At which biaxial strain in the (111) plane does the mean nearest-neighbour distance of MnNiRhSn (F-43m) reach 2.65 Å, within 0.01 Å? This is answered with PET-OMat-S calculations in UPET. The accessible settings are limited to 0, +1, +2 and +3 %, and no intermediate values can be run.

A first run at 0 % yields 2.68 Å.

With the first run at the end of the available range and its result too high, all remaining candidates lie on one side. +1 % is tried next and gives 2.65 Å. This is within the tolerance of the target, and the search ends.